We search for the biaxial strain in the (001) plane at which the Drude plasma energy of OsO2 (rutile) equals 3.42 eV within 0.01 eV, using r2SCAN in the unnamed code. Runs can only be done at 0, +1, +2 and +3 %. Nothing in between is available.

At +2 %, the first calculation yields 3.31 eV. Too low so far, and one run alone gives no direction. At 0 %, the second run yields 3.42 eV. This meets the tolerance, which ends the search after two runs.